Calculations with PBEsol in the unnamed code show at which share of Si replaced by Al the volume per atom of TiSi2 (Cmcm) comes to 14.32 Å³, within 0.10 Å³. Only the settings 0, 37.5, 50, 75 and 100 % are available for runs.

The first run, at 50 %, gives 14.76 Å³. The value is too high. A single run gives no direction, so we try 100 %. The result is 15.83 Å³. Drawing a straight line through the last two results gives about 29 %. The run at 37.5 %, the nearest setting, yields 14.57 Å³. This moved toward the target, but not far enough. We go further, to 0 %. The result is 13.91 Å³. The search ends without a match. The settings 0 % and 37.5 % are neighbours, and the target of 14.32 Å³ lies between their results. Neither result is within the tolerance. The closest is 37.5 %, with 14.57 Å³. A straight line between the two results reaches the target at about 23 %.

All runs described above are listed here in order.

```json
[
  {"share replaced (%)": 50, "volume per atom (Å³)": 14.76},
  {"share replaced (%)": 100, "volume per atom (Å³)": 15.83},
  {"share replaced (%)": 37.5, "volume per atom (Å³)": 14.57},
  {"share replaced (%)": 0, "volume per atom (Å³)": 13.91}
]
```